### The biaxial strain in the (001) plane at which Sr2HfTiO6 (Amm2) reaches a given volume per atom

The runs below search for the biaxial strain in the (001) plane that gives Sr2HfTiO6 (Amm2) a volume per atom of 12.762 Å³, allowing 0.020 Å³ either way. They were done with LDA in GPAW 26.7.0. Within this data set, results can only be looked up at -0.75, 0, +0.75 and +1.5 %.

The first setting tried is 0 %, and the result is 12.636 Å³.

At this point the value is too low. The search continues on the side given by the fact that stretching a crystal usually gives it more volume, which leads to +0.75 % and a result of 12.749 Å³. This is within the tolerance, and the search ends after two runs.